Control of the thickness of a film with (11-20) faces to set the mean nearest-neighbour distance of HfSiC2 (R3m)

The target is a mean nearest-neighbour distance of 1.9162 Å ± 0.0010 Å for HfSiC2 (R3m). The thickness of a film with (11-20) faces is varied and each setting is evaluated with PET-OMAD-S in UPET 0.3.1. Calculations are available only at the following settings: 6.6, 8.2, 9.8 and 11.5 Å.

The search starts at 11.5 Å, giving 1.9361 Å. An extreme setting was tried first. Its result was too high, which leaves only the settings on one side of it. Of these, 9.8 Å is run next and gives 1.9307 Å. The target is not yet reached, though the direction is correct. At 8.2 Å the result is 1.9305 Å. The last step moved toward the target but not far enough. The next run, at 6.6 Å, gives 1.9161 Å. This agrees with the target within the tolerance. The search ends after four runs.